### The share of Se replaced by S at which Bi2Te2Se (single layer) attains a prescribed film height

This search seeks the share of Se replaced by S for which the film height of Bi2Te2Se (single layer) equals 7.20 Å within 0.01 Å. All runs are PBEsol calculations in GPAW. Only the settings 0, 33.3, 66.7 and 100 % are available for calculation.

At 33.3 %, the first run yields 7.14 Å. This value is too low. One run does not show which way to move, so a second run is made at 0 %. It gives 7.20 Å. The deviation from 7.20 Å is within the tolerance. In total, the search took two runs.